## CdPSe3 (single layer): adjusting the biaxial strain in its plane to reach a set electron affinity

Suppose we need CdPSe3 (single layer) with an electron affinity of 4.36 eV, within 0.03 eV. Which biaxial strain in its plane achieves this? Calculations with PBEsol in VASP will tell. Calculations are available only at the following settings: 0, +1, +2 and +4 %.

Starting at 0 %, the calculation yields 4.20 eV. Our first choice was an extreme setting, and it produced a value that is too low. Only one side of the range is left to search. Running +2 % gives 4.49 eV. Drawing a straight line through the last two points gives an estimate of about +1.1 %. We run the nearest setting, +1 %, and get 4.35 eV. Here the result meets the target within the tolerance, and the search is complete after three runs.